## Screening of crystals of two elements for a target band gap

The question was which of 8 crystals of two elements would reach a band gap of 5.775 eV, to within 0.300 eV. To answer it, the band gap was calculated for one candidate after another with G0W0@PBEsol, using VASP. The crystal structures used here had been relaxed beforehand with PBEsol.

For all candidates, the mean atomic mass was already available, as shown in the table.

| candidate | mean atomic mass (u) |
|---|---|
| PtRu (P4/mmm) | 148 |
| FeP2 (Pnnm) | 39 |
| MnCo (CsCl type) | 57 |
| Al2O3 (R-3c) | 20 |
| LiI (wurtzite) | 67 |
| CoPt (P4/mmm) | 127 |
| Si5Sn3 (P-43m) | 62 |
| AlP (wurtzite) | 29 |

Among crystals of two elements, a higher mean atomic mass had mostly come with a smaller band gap in earlier results, so this trend was followed when picking candidates.

First, Si5Sn3 was calculated, giving a band gap of 0.823 eV. This was too low, so a crystal with a lower mean atomic mass was chosen next: AlP, whose mean atomic mass was 29 u. It gave 2.761 eV. To bring the value up, a candidate with a lower mean atomic mass was needed. The choice was Al2O3, at 20 u, and its result was 8.836 eV. The search was stopped because no untried candidate had a mean atomic mass between 20 u and 29 u, which was the range where the results and the search rule placed the wanted crystal. The nearest value found was 2.761 eV, for AlP.